The aim is to find the pressure at which Ba2TiSnO6 (Fm-3m) has a mean nearest-neighbour distance of 2.1483 Å within 0.0020 Å, using rigid-ion Morse calculations in LAMMPS. Runs are available only at 0, 3, 6 and 9 GPa.

Run 1 at 0 GPa: 2.1746 Å.

The last result is too high. Given that pressure usually brings the atoms closer together, the search continues with 6 GPa. The result there is 2.1490 Å.

The search is complete after two runs, since this value is within the tolerance.